To identify which of 11 crystals of the Cu3Au type reaches an elastic constant C44 of 81 GPa, within 2 GPa, the candidates are calculated in turn with EAM in LAMMPS 22 Jul 2025. Earlier calculations give the following values of the volume per atom for the candidates.

```
candidate  volume per atom (Å³)
Au3Pd                    16.392
Al3Ag                    16.695
MgAg3                    18.171
NiPt3                    13.874
PdPt3                    14.909
TiAg3                    17.295
TaCo3                    12.333
AuPd3                    15.273
Fe3Au                    12.934
Cu3Ag                    13.270
Ni3Au                    12.375
```

Among crystals of the Cu3Au type, a lower elastic constant C44 is mostly seen where the volume per atom is larger, according to earlier results. This guides the selection.

NiPt3 is calculated first and yields 96 GPa. Too high a value is obtained, so the search moves to a larger volume per atom. For AuPd3, with 15.273 Å³, the result is 61 GPa. With a straight line through the last two results, the target is placed at a volume per atom of about 14.474 Å³. Of the candidates left, PdPt3 is nearest, at 14.909 Å³, and the result is 82 GPa. The crystal sought is thus found after three runs.